### Crystals of four elements: search for a set formation energy

The aim was to find which of 12 crystals of four elements had a formation energy of -0.6337 eV/atom, within 0.0800 eV/atom. The formation energy was calculated with PBE in CP2K, one candidate at a time.

The mean nearest-neighbour distance of each candidate was known from earlier calculations and is listed in the table below.

```
candidate,structure,mean nearest-neighbour distance (Å)
ZrHf3Si2N2,Pm,2.310
Ni2Pd2SiGe3,Pm,2.401
Hf4Mo2BN,P-3m1,2.457
Al2GeSnO6,R3,1.956
TaOsAs2O8,I-4,1.942
CrW2CN2,Amm2,2.139
BiSbN2Cl2,Cmmm,2.382
ZrTaMoSi6,P2,2.576
MgZnAl4O8,F-43m,1.940
Sr2Sn2As3Cl3,Cm,2.804
Li4YVO6,C2,1.988
AlGa2InS6,R3,2.426
```

Since earlier results for crystals of four elements had mostly paired a larger mean nearest-neighbour distance with a higher formation energy, this relation was used to pick the next candidate.

1. ZrHf3Si2N2 was calculated first and gave -1.1517 eV/atom.
2. A result that low called for a larger mean nearest-neighbour distance. The next candidate, Hf4Mo2BN, with a mean nearest-neighbour distance of 2.457 Å, gave -0.4393 eV/atom.
3. A linear estimate through the last two results suggested a mean nearest-neighbour distance near 2.417 Å. The nearest remaining candidate, AlGa2InS6 at 2.426 Å, yielded -0.6678 eV/atom.

This crystal was the one sought, and no further candidates were examined.